This search looks for the biaxial strain in the (0001) plane that brings the density of ZrTe2 (CdI2 type) to 6.642 g/cm³ within 0.010 g/cm³. All runs use LDA in CP2K 2026.2. Runs are possible at -0.75, 0, +0.75 and +1.5 % only, so the answer has to be one of these settings.

A first run is made at -0.75 % and gives 6.794 g/cm³. With the value too high, the choice of the next setting follows from the fact that stretching a crystal usually lowers its density. It is +0.75 %, with a result of 6.649 g/cm³. This is within the tolerance, and the search ends after two runs.